Which of 11 crystals that contain zirconium has a density of 6.604 g/cm³, within 0.100 g/cm³? The candidates were calculated one at a time with LDA in GPAW 26.7.0 to answer this.

Each candidate's mean atomic mass, available before the search, appears in the table below.

| candidate | structure | mean atomic mass (u) |
|---|---|---|
| ZrSnS4 | P-3m1 | 56.4 |
| ZrTiGe2 | Amm2 | 71.1 |
| ZrHfPb2S6 | Pmc2_1 | 87.6 |
| ZrHfNi4Si4 | Cmmm | 61.7 |
| ZrAs | rock salt | 83.1 |
| Ba2CaZr4PbO12 | I4/mmm | 53.9 |
| ZrAl2Ru | F-43m | 61.6 |
| ZrSiO4 | F-43m | 30.6 |
| ZrSnPb2O6 | P4/mmm | 72.0 |
| ZrN | zinc blende | 52.6 |
| ZrO2 | I4_1/amd | 41.1 |

The choice of candidates was guided by a trend seen earlier for crystals that contain zirconium: where the mean atomic mass is higher, the density is mostly higher as well.

The first candidate is ZrHfNi4Si4, whose density comes out as 7.865 g/cm³.

To bring the value down, the search moves to a lower mean atomic mass and takes Ba2CaZr4PbO12 (53.9 u), which gives 6.468 g/cm³.

From a straight line through the last two results, the target should lie at a mean atomic mass of about 54.7 u. Among the remaining crystals, ZrSnS4, at 56.4 u, is closest and gives 4.401 g/cm³.

Against the expected trend, the result for ZrSnS4 lies further from the target, a sign that more than the mean atomic mass matters. The search proceeds. Being too low, the result leads to ZrAl2Ru, a candidate with a higher mean atomic mass of 61.6 u. Its calculation gives 6.678 g/cm³.

This is the crystal that was sought, and the search ends here.